**Finding the biaxial strain in the (0001) plane that gives Sn2TeSeS2 (P3m1) a set volume per atom**

At which biaxial strain in the (0001) plane does Sn2TeSeS2 (P3m1) reach a volume per atom of 24.3 Å³, within 0.1 Å³? LDA calculations in SIESTA 5.4.2 answer this. Only the settings -2, -1, 0, +1 and +2 % are available for runs.

Start at 0 %, which gives 24.8 Å³. Value too high. Since stretching a crystal usually gives it more volume, next: -1 %, giving 24.6 Å³.

Drawing a straight line through the last two results gives roughly -2.5 %. The closest setting, -2 %, yields 24.3 Å³. This is within the tolerance of the target, so the search ends.